At which biaxial strain in the (001) plane the strain normal to the plane of HfTiB2 (P2_1/m) reaches -0.393 %, within 0.050 %, is determined below by a series of PBE calculations in Quantum ESPRESSO 7.5. The available runs are restricted to the settings -1, -0.5, +0.5 and +1 %.

The first run, at +1 %, gives -0.506 %.

The last value was too low. Because a crystal that is stretched in a plane usually gets thinner across it, the search continued at -0.5 %, where the value is 0.256 %.

The results at -0.5 % and +1 % enclose the target. A run at the intermediate setting +0.5 % gives -0.254 %.

No available setting reproduces the target of -0.393 % within the tolerance. It lies between the results for the neighbouring settings +0.5 % and +1 %, of which +1 % is closer, with -0.506 %. Linear interpolation between the two gives about +0.78 %.